Searching crystals of three elements for a wanted mean nearest-neighbour distance

To find a mean nearest-neighbour distance of 2.58 Å within 0.03 Å among 11 crystals of three elements, we calculated the candidates one at a time with PBE in CP2K. The candidates and their known values of mean atomic mass are listed below.

\begin{tabular}{lr}
\hline
candidate & mean atomic mass (u) \\
\hline
HfTiO4 (P2\_1) & 48 \\
ZnGeO2 (Pmn2\_1) & 43 \\
Si5Ge2C3 (Imm2) & 32 \\
Zr3Ti5Si8 (Pmm2) & 46 \\
ZrTi3Se8 (C222) & 72 \\
AlBiSb2 (P-4m2) & 120 \\
VPbO3 (cubic perovskite) & 61 \\
TaGa6W (C2/m) & 98 \\
PbSO4 (Pmn2\_1) & 51 \\
Hf3NbSi8 (C222) & 71 \\
Si3GeC (Cm) & 34 \\
\hline
\end{tabular}

Earlier results for crystals of three elements show that those with a higher mean atomic mass mostly have a larger mean nearest-neighbour distance. This helps decide which candidate to try next.

Starting with VPbO3, we get 2.12 Å. The result is below the target, so the next candidate should have a higher mean atomic mass. TaGa6W, with 98 u, comes out at 2.70 Å. That is too high, so next comes a crystal with a lower mean atomic mass: ZrTi3Se8, at 72 u. It gives 2.56 Å. That matches the target of 2.58 Å, so the search ends here.